For GeO2 (rutile), the shear strain between [100] and [001] is varied until the mean nearest-neighbour distance lies within 0.0020 Å of 1.8581 Å. The mean nearest-neighbour distance at each setting is calculated with LDA in SIESTA 5.4.2. Runs are available only at 0, +2.25, +4.5 and +6.75 %.

A first calculation at 0 % yields 1.8885 Å. A run at one limit of the range gave a value that is too high. The search can only move inward from there. Next comes +2.25 %, with a result of 1.8780 Å. The last two results, joined by a straight line, point to about +6.5 %. We run the nearest available setting, +6.75 %, and obtain 1.8578 Å. The value falls inside the tolerance, and the search ends here.